Here the goal is a band gap of 0.414 eV, to within 0.100 eV, and the candidates are 12 crystals that contain strontium. Using PBEsol in Elk 10.4.9, we calculate them one at a time. Before these calculations, the structures had been relaxed with r2SCAN. Here is the known mean atomic mass for each candidate:

| candidate | mean atomic mass (u) |
|---|---|
| SrCa2Sb2 (P-3m1) | 82.3 |
| SrHg2As2 (P-3m1) | 127.7 |
| SrSnO3 (cubic perovskite) | 50.9 |
| Sr3BiAs (Pm-3m) | 109.4 |
| SrAu5 (P6/mmm) | 178.7 |
| Sr2ZrO4 (I4/mmm) | 47.2 |
| SrCa2Te3 (P-3m1) | 91.8 |
| SrIn2Si2 (I4/mmm) | 74.7 |
| Sr2AuAs (Heusler) | 111.8 |
| SrAl2C2 (P-3m1) | 33.1 |
| SrHfO3 (cubic perovskite) | 62.8 |
| SrCa2P2 (P-3m1) | 45.9 |

Previous results give us a rule of thumb for crystals that contain strontium. When their mean atomic mass is higher, their band gap is mostly smaller, and this guides the choice.

We start with SrHg2As2, which comes out at 0.000 eV.

That is too low, so the next pick has a lower mean atomic mass: Sr2AuAs, at 111.8 u. It gives 0.437 eV.

This crystal fits the target of 0.414 eV, and the search ends here.